At what biaxial strain in the (0001) plane does the minimum direct gap of AlF3 (R-3c) reach 7.386 eV, within 0.010 eV? Calculations with PBE in SIESTA answer this question. Runs are possible at 0, +1, +2 and +3 % and at no other setting.

The search starts at +2 %, where the value is 7.312 eV. The value falls short of the target. To learn the direction, we try +3 %, which gives 7.233 eV. A straight line through the last two runs reaches the target at about +1.1 %. The nearest available setting is +1 %, and it gives 7.391 eV. This lies within the tolerance. The search ends here.